The task: find the share of Mg replaced by Zn at which MgO (rock salt) has a Young's modulus of 288 GPa, within 6 GPa. We calculate with PBE in VASP 6.6.1. Runs are available at 0, 25, 50, 75 and 100 % and at no other setting, so the answer must be one of these.

We begin at 50 %, which gives 223 GPa. The value lies below the target. A single run gives no direction, so we add a second run at 25 %, which gives 254 GPa. We are moving toward the target, but too slowly. A run further on, at 0 %, gives 285 GPa. This result meets the target within the tolerance, and the search ends.